MgTi2O5 (Cmcm): the biaxial strain in the (001) plane that gives a wanted band gap

Using VASP 6.6.1 and PBE, we sought the biaxial strain in the (001) plane at which the band gap of MgTi2O5 (Cmcm) comes to 2.636 eV, with a tolerance of 0.010 eV. We can run at 0, +1, +2 and +3 % and at no other setting.

The run at 0 % comes first and gives 2.779 eV.

With the first run at an extreme setting and its value too high, the search can only continue to one side. +1 % gives 2.711 eV.

A linear estimate from the last two runs puts the target at about +2.1 %, so we run the closest setting, +2 %, and get 2.640 eV.

This lies close enough to the target of 2.636 eV, and the search is complete after three runs.